The aim was a density of 6.96 g/cm³ for Gd2MgGe2 (P4/mbm), within 0.01 g/cm³, by varying the biaxial strain in the (100) plane. Calculations used SevenNet-0 in SevenNet. Only -0.5, 0, +0.5 and +1 % are available as settings for the runs.

The first run, at 0 %, gives 6.93 g/cm³. It is known that stretching a crystal usually lowers its density. The result so far was too low, so the next setting was -0.5 %. This gave 6.96 g/cm³. The result is close enough to 6.96 g/cm³, so no further runs were needed.